Tuning the elastic constant C44 of ZnGeN2 (R-3m) by biaxial strain in the (0001) plane

Target: an elastic constant C44 of 56.6 GPa for ZnGeN2 (R-3m), with a tolerance of 0.4 GPa. The setting to vary is the biaxial strain in the (0001) plane, and the calculations use PBEsol in Quantum ESPRESSO. The settings available for the runs are -1, -0.5, 0, +0.5 and +1 %, and no others.

We start at +0.5 % and get 52.6 GPa.

This falls short of the target. A second run at −0.5 % shows how the value responds, giving 56.6 GPa. This meets the target of 56.6 GPa within the tolerance. The search is complete.